### Matching a wanted Fermi velocity for V2Ni (antifluorite) by adjusting the pressure

Find the pressure for which the Fermi velocity of V2Ni (antifluorite) is 2.52 ×10⁵ m/s, to within 0.01 ×10⁵ m/s. The Fermi velocity comes from WC calculations in Elk. Before these calculations, the structures had been relaxed with PBE. The available settings are 0, 3, 6 and 12 GPa. There are no runs at any other setting.

The first run is at 3 GPa and gives 2.37 ×10⁵ m/s.
Too low, and one run alone gives no direction. At 6 GPa the result is 2.43 ×10⁵ m/s.
On a straight line through the last two results, the target sits at about 10.5 GPa. At 12 GPa, the nearest setting, we get 2.53 ×10⁵ m/s.
This lies within the tolerance of the target, and the search is done.